Target for InSb (zinc blende): uniaxial stress of −0.047 GPa, tolerance 0.002 GPa. The setting varied is strain along [111] under uniaxial stress. Calculations use CHGNet 0.3.0+D3(BJ) in the chgnet package. Runs are possible only at -1.6, -0.8, +0.8 and +1.6 %.

The starting run, at −1.6 %, yields 0.054 GPa. Run one sat at the edge of the available settings and came out too high. With one side left to search, +0.8 % is next. Result: −0.042 GPa. Continuing past the last setting, +1.6 % gives −0.047 GPa. This result is close enough to −0.047 GPa, and the search ends.